**Determination of the strain along [111] under uniaxial stress at which MgO (rock salt) attains a specified band gap**

This entry determines, by calculations with WC in ABINIT, the strain along [111] under uniaxial stress that brings the band gap of MgO (rock salt) to 4.56 eV within 0.01 eV. Results can be obtained at 0, +0.5, +1 and +1.5 % and at no other setting.

Starting at +1.5 %, one obtains 4.46 eV. The search began at the end of the range. That first value was too low. So the remaining settings all lie on one side. Next comes +1 %, which gives 4.51 eV. From the last two runs, a linear estimate puts the target at about +0.50 %. At +0.5 %, the nearest setting to this, the result is 4.56 eV. The result meets the target within the tolerance, and the search stops here, after three runs.